The Debye temperature of crystals that contain molybdenum: a screening for a target value

The search covers 9 crystals that contain molybdenum. The target is a Debye temperature of 381.87 K with a tolerance of 10.00 K, and each candidate is calculated singly with MACE-MPA-0 in MACE. The table below lists the volume per atom for each candidate. These values come from earlier calculations.

| candidate | structure | volume per atom (Å³) |
|---|---|---|
| TaMoO4 | Cmmm | 12.458 |
| Zr2Ti2MoC5 | R3m | 11.435 |
| CoRuMo2 | P4/mmm | 13.991 |
| Ti4CrMoN6 | C2/m | 9.404 |
| TiTaMoC3 | P3m1 | 10.593 |
| NbMo3 | P2/m | 16.275 |
| TiNbMoSi6 | P2 | 14.081 |
| CrNi6Mo | Pmm2 | 11.594 |
| Mo6SiAs | Pm-3 | 15.115 |

For crystals that contain molybdenum, the Debye temperature has mostly decreased as the volume per atom increased in earlier results. The choice of the next candidate follows this pattern.

1. CoRuMo2 is calculated first. The result is 423.64 K.
2. Too high a value calls for a larger volume per atom. The candidate Mo6SiAs, with 15.115 Å³, is calculated next and gives 382.09 K.

This crystal meets the target of 381.87 K within the tolerance. Two runs were needed in total.